A target density of 6.30 g/cm³ for TiMoSe4 (P-6m2), within 0.01 g/cm³, is approached by varying the strain along [0001] under uniaxial stress, with each run computed using PBE+D3(BJ) in GPAW 26.7.0. Only the settings -1, 0, +1 and +2 % were accessible to the calculations.

The first run, at 0 %, gives 6.28 g/cm³. -1 % was tried next, because the value so far was too low and stretching a crystal usually lowers its density. It gave 6.33 g/cm³. No setting meets the tolerance. The neighbouring settings -1 % and 0 % give results either side of the target of 6.30 g/cm³, but neither lies close enough. The nearer is 0 %, with 6.28 g/cm³, and a straight line between the two results reaches 6.30 g/cm³ at about -0.4 %.